Setting the lattice parameter a of GaInN2 (P3m1) by share of Ga replaced by Al

The aim is to find the share of Ga replaced by Al at which GaInN2 (P3m1) has a lattice parameter a of 3.36 Å to within 0.01 Å, using PET-OMat-S in UPET 0.3.1. The settings open to us are limited to 0, 33.3, 66.7 and 100 %.

At 0 % the result is 3.40 Å. Starting from an extreme setting gave a value above the target. That leaves only the settings on one side, and 66.7 % comes next, at 3.36 Å. That falls within the tolerance, which ends the search after two runs.